Exercise: tuning the lattice parameter a of ZrHf3N2 (Amm2) through the pressure

Problem: at which pressure does the lattice parameter a of ZrHf3N2 (Amm2) reach 3.2549 Å, within 0.0050 Å? We answer this with calculations using PET-OMat-S in UPET. The allowed settings are 0, 5, 10, 15 and 20 GPa, and no others.

Step 1: run at 15 GPa. The value is 3.1998 Å. We have a value that is too low. It is known that pressure usually shortens the lattice parameters. That points the search toward 5 GPa. With 5 GPa we obtain 3.2439 Å. That step was in the right direction, but too short. The next run is at 0 GPa. It yields 3.2682 Å. We cannot hit 3.2549 Å with any available setting. The two neighbours 0 GPa and 5 GPa bracket it, but both fall outside the tolerance. The closer one is 5 GPa, which gives 3.2439 Å. By linear interpolation, the target corresponds to about 2.7 GPa.